Which crystal has a minimum direct gap of 0.71 eV, within 0.09 eV? There are 10 crystals of space group Pm to choose from. We calculate the minimum direct gap for one at a time, with PBE in VASP.

The mean atomic mass is known in advance for each crystal. Here are the values.

| candidate | mean atomic mass (u) |
|---|---|
| YAl3N4 | 28.2 |
| BeCd2HgSe4 | 93.8 |
| Zr3TiS2O6 | 40.1 |
| Al12SbAs9P2 | 49.2 |
| ZrSi2N4 | 29.1 |
| Cs3KAg2Bi2 | 133.9 |
| Cs3KAg2As2 | 100.4 |
| Cs3KAg2Sb2 | 112.1 |
| LuYAl2O6 | 41.4 |
| Ta2NbAsO10 | 49.3 |

Among crystals of space group Pm, a higher mean atomic mass mostly goes with a smaller minimum direct gap. This is known from earlier results, and it guides our choice.

The first candidate is Al12SbAs9P2. Its minimum direct gap comes out as 1.29 eV.

The result lies above the target. So we turn to Ta2NbAsO10, which has a higher mean atomic mass of 49.3 u. Its value is 0.66 eV.

So this is the crystal we wanted. The search took two runs.